**Finding a crystal with a target formation energy among crystals that contain gallium**

We screen 15 crystals that contain gallium for a formation energy of -2.2239 eV/atom, allowing 0.0900 eV/atom, with sequential PBEsol calculations in VASP. Earlier calculations provide the mean nearest-neighbour distance of each candidate, listed in the following table.

```
candidate,mean nearest-neighbour distance (Å)
Ga2SbBr (R-3m),2.8605
GaIn3Sb4 (R3m),2.7562
SrGaBO4 (Pnma),1.6715
Ga3In2N5 (R3m),1.9905
Al3Ga2SbAs4 (I-4m2),2.4865
Y2Ga3N5 (Immm),2.1720
Ga2Ni6P (P-62m),2.2894
Ga2SbF (R-3m),2.7448
Ga3In4Sb4As3 (Cm),2.5956
GaBO3 (R-3c),1.5051
Al3GaSb4 (P-43m),2.6611
Cr2AlGaO6 (R3),1.9107
Ga6Sb5As (Pm),2.5806
Al3GaP2N2 (P3m1),2.0297
YScGa2N4 (I-4),2.0187
```

We select candidates using earlier results for crystals that contain gallium, in which a larger mean nearest-neighbour distance mostly accompanies a higher formation energy.

1. Ga2Ni6P comes first, with a calculated formation energy of -0.4589 eV/atom.
2. Since the result is too high, the next candidate has a smaller mean nearest-neighbour distance. GaBO3 (1.5051 Å) gives -2.2287 eV/atom.

With this result inside the tolerance, the search identifies this crystal and concludes after two runs.